Question: what biaxial strain in the (001) plane gives LaAlO3 (cubic perovskite) a maximum zone-centre phonon frequency without LO shift of 698 cm⁻¹, within 3 cm⁻¹? The runs below use LDA as implemented in the unnamed plane-wave code. Available settings: 0, +0.75, +1.5 and +2.25 %. Calculations at other settings are not possible.

The first run, at 0 %, gives 691 cm⁻¹. My first run used the setting at one end of the range, and its result came out too low. That leaves only settings on one side, so I ran +0.75 % next, which gives 707 cm⁻¹. I found no setting that works. The target of 698 cm⁻¹ lies between the results for 0 % and +0.75 %, which are neighbours in the list, yet both miss the tolerance. Closest: 0 %, with 691 cm⁻¹. Linear interpolation puts the target near +0.33 %.